At what pressure does the lattice parameter c of MgZnSn2O4 (P4/nmm) reach 15.0910 Å, to within 0.0300 Å? We answer this with calculations using MACE-MPA-0+D3(BJ) in MACE 0.3.16. The set of available settings is limited to 0, 1, 2, 3 and 4 GPa.

Starting at 0 GPa, we obtain 15.5964 Å. The current value is too high, and pressure usually shortens the lattice parameters. This points towards 2 GPa, where the result is 15.2366 Å. A straight line through the last two runs reaches the target at about 2.8 GPa. The nearest available setting is 3 GPa, which gives 15.0882 Å. This is within the tolerance, so the search stops here.

The table below lists every run described above, in the order in which they were carried out.

| pressure (GPa) | c (Å) |
|---|---|
| 0 | 15.5964 |
| 2 | 15.2366 |
| 3 | 15.0882 |